# Finding the pressure that gives AlBP2 (P-4m2) a target volume per atom

To find the pressure that brings the volume per atom of AlBP2 (P-4m2) to 14.4 Å³ (within 0.1 Å³), I ran a series of PET-OMAD-S calculations in UPET. I can only run the calculations at 0, 5, 10, 15 and 20 GPa, so the answer has to come from one of those settings.

First I tried 0 GPa. That gives 15.7 Å³. So far the value is too high. We know that pressure lowers the volume per atom, so the next setting I tried was 10 GPa. It gave 14.5 Å³. This one is on target: 10 GPa gives 14.5 Å³. In total I needed two runs.